Our task is to find, among 15 crystals that contain tin, a crystal whose density is 2.88 g/cm³, within 0.30 g/cm³. Each candidate is calculated in turn with PBEsol, using VASP 6.6.1.

Each candidate's mean atomic mass is already available. The table below collects these values.

```
candidate            mean atomic mass (u)
MnSn2O4 (I4/mmm)                    50.91
Co3Ni4Sn4 (P3m1)                    80.58
NiAuSn4 (P4/mmm)                   121.75
Si7Sn (R-3m)                        39.41
Ag2AuSn3 (P6_3/mmc)                128.14
PtSn3Se2S6 (C2)                     75.13
Ni6PtSn (P4/mmm)                    83.24
Zn2Cu2SiSn3P8 (C2)                  55.62
Ag2Au7Sn3 (P3m1)                   162.55
Cd4SnSe5 (I4/mmm)                   96.32
CdAuSn (P6_3/mmc)                  142.70
Sr2RuSnO6 (Fm-3m)                   49.10
Pt2SnPb7 (Cm)                      195.93
CoCuSn8 (C222)                     107.22
HfSn5O6 (P-6)                       72.34
```

Earlier results for crystals that contain tin show that those with a higher mean atomic mass mostly have a higher density. We use this to guide the choice.

The first candidate is CoCuSn8, and its density comes out as 7.93 g/cm³. The result is above the target. We therefore try Si7Sn, with a lower mean atomic mass of 39.41 u, and obtain 3.07 g/cm³. This is the crystal we were looking for, and the search ends here after two runs.